A chosen maximum zone-centre phonon frequency without LO shift sought among crystals that contain magnesium

It was to be found which of 14 crystals that contain magnesium reaches a maximum zone-centre phonon frequency without LO shift of 565.64 cm⁻¹, within 20.00 cm⁻¹. For this, the candidates were calculated one at a time with PBE, using Quantum ESPRESSO 7.5. Known values of the mean atomic mass for all candidates are listed below.

```json
[
  {"candidate": "MgZnSe2 (R3m)", "mean atomic mass (u)": 61.9},
  {"candidate": "Cs2Mg2BiSb (P4mm)", "mean atomic mass (u)": 107.5},
  {"candidate": "LiMg (CsCl type)", "mean atomic mass (u)": 15.6},
  {"candidate": "MgZnHgTe3 (P3m1)", "mean atomic mass (u)": 112.2},
  {"candidate": "MgZn4S5 (R3m)", "mean atomic mass (u)": 44.6},
  {"candidate": "MgSnP2 (P3m1)", "mean atomic mass (u)": 51.2},
  {"candidate": "MgPtO2 (R-3m)", "mean atomic mass (u)": 62.8},
  {"candidate": "MgTe (wurtzite)", "mean atomic mass (u)": 76.0},
  {"candidate": "MgInAg2 (Heusler)", "mean atomic mass (u)": 88.7},
  {"candidate": "MgRh (CsCl type)", "mean atomic mass (u)": 63.6},
  {"candidate": "Mg3ZnO4 (P-43m)", "mean atomic mass (u)": 25.3},
  {"candidate": "SrMg (CsCl type)", "mean atomic mass (u)": 56.0},
  {"candidate": "MgSc2C2 (P-6m2)", "mean atomic mass (u)": 27.6},
  {"candidate": "MgSiO3 (R-3)", "mean atomic mass (u)": 20.1}
]
```

Among crystals that contain magnesium, earlier results indicate that the maximum zone-centre phonon frequency without LO shift is mostly lower where the mean atomic mass is higher. This served as a guide in the search.

The first calculation was done for Cs2Mg2BiSb and gave a maximum zone-centre phonon frequency without LO shift of 237.09 cm⁻¹.

Too low, so the search moved to a lower mean atomic mass, choosing MgSnP2 at 51.2 u. It gave 373.04 cm⁻¹.

To bring the result up, MgSiO3 was taken next, as its mean atomic mass of 20.1 u is lower. It gave 761.81 cm⁻¹.

From a straight line through the last two results, a mean atomic mass of about 35.8 u would be needed. MgSc2C2, with 27.6 u, is the closest of those left and gave 576.33 cm⁻¹.

The target of 565.64 cm⁻¹ is met within the tolerance, so this crystal is the one that was sought.